# Searching among crystals of three elements for a crystal with a chosen band gap

The aim is to find which of 13 crystals of three elements has a band gap of 7.2 eV, within 0.2 eV, calculating one candidate at a time with HSE06 in VASP 6.6.1. The crystal structures used here had been relaxed beforehand with PBEsol. Below, each candidate is listed with its known mean atomic mass.

| candidate | structure | mean atomic mass (u) |
|---|---|---|
| Ga3SbN2 | P3m1 | 59.8 |
| Ti2SeN2 | Cmc2_1 | 40.5 |
| MgCO3 | R-3c | 16.9 |
| Ti2GeO6 | C222 | 29.4 |
| CaInAs | R3m | 76.6 |
| YCrO3 | Pnma | 37.8 |
| Lu2CuO4 | I4/mmm | 68.2 |
| LaOF | R-3m | 58.0 |
| NaMgSb | P4/nmm | 56.4 |
| NbInO4 | Cmmm | 45.3 |
| NaNiF3 | Cmcm | 27.7 |
| GaIn2P3 | P3m1 | 65.4 |
| TiGeO4 | P-6m2 | 30.7 |

For crystals of three elements, earlier results indicate that band gap mostly falls where mean atomic mass is higher. The search uses this to pick candidates. The search begins with LaOF, which gives 6.0 eV. Too low. Next is NbInO4, whose mean atomic mass of 45.3 u is lower, with a result of 3.5 eV. That is further from the target than before, so the mean atomic mass of NbInO4 did not predict it well. The search continues. Since the result is too low, MgCO3 is chosen next for its lower mean atomic mass of 16.9 u, and it gives 7.1 eV. That matches 7.2 eV closely enough, so the search stops after three runs.